Which of the crystals of three elements has the desired density?

Among 11 crystals of three elements, I looked for one with a density of 5.693 g/cm³ (within 0.200 g/cm³), calculating candidates one by one with PBE+U+D3(BJ) in the unnamed plane-wave code.

Below, the candidates are listed with their mean atomic mass, known in advance.

```json
[
  {"candidate": "Cd2TeSe (P-4m2)", "mean atomic mass (u)": 108},
  {"candidate": "Na3AgO2 (R-3m)", "mean atomic mass (u)": 35},
  {"candidate": "AgAu3O2 (R-3m)", "mean atomic mass (u)": 122},
  {"candidate": "Cu3AgO2 (R-3m)", "mean atomic mass (u)": 55},
  {"candidate": "Zn4TeS3 (P-43m)", "mean atomic mass (u)": 61},
  {"candidate": "HfTiO4 (I4_1md)", "mean atomic mass (u)": 48},
  {"candidate": "WMoO4 (P-6m2)", "mean atomic mass (u)": 57},
  {"candidate": "Zr3TiO8 (Pmm2)", "mean atomic mass (u)": 37},
  {"candidate": "Mg5ZnSe6 (P4/mmm)", "mean atomic mass (u)": 55},
  {"candidate": "Mg5ZnO6 (P4/mmm)", "mean atomic mass (u)": 24},
  {"candidate": "Zn4Te3S (P-43m)", "mean atomic mass (u)": 85}
]
```

For crystals of three elements, previous results indicate that the mean atomic mass and the density tend to rise together: where the mean atomic mass is higher, the density is mostly higher as well. This informs the order of candidates. The calculation for Cu3AgO2, the first candidate, gives 6.445 g/cm³. The value is too high. Moving to a lower mean atomic mass, the next candidate was HfTiO4, with 48 u, and it gave 6.912 g/cm³. The result for HfTiO4 moved away from the target, against the rule of thumb, so the mean atomic mass is evidently not all that counts. Since the result is above the target, I chose a crystal with a lower mean atomic mass, namely Zr3TiO8 (37 u), which gave 5.655 g/cm³. The result agrees with 5.693 g/cm³, which identifies this crystal as the one sought.